# Target density of InGaZnO4 (R3m) and the corresponding strain along [11-20] under uniaxial stress

For InGaZnO4 (R3m), the strain along [11-20] under uniaxial stress that brings the density to 6.15 g/cm³ within 0.01 g/cm³ was sought through calculations with optPBE-vdW in VASP. Calculations can be performed only at the following settings: -4.5, -3, -1.5 and 0 %.

The search was begun at -4.5 %, where 6.19 g/cm³ was obtained. Because stretching a crystal usually lowers its density, a value that is too high indicates on which side the next setting should lie. Accordingly, -1.5 % was tried, with a result of 6.12 g/cm³. A straight line through the last two runs reaches the target at about -2.8 %. The nearest available setting, -3 %, gave 6.15 g/cm³. The target of 6.15 g/cm³ was thus met within the tolerance, and no further runs were made.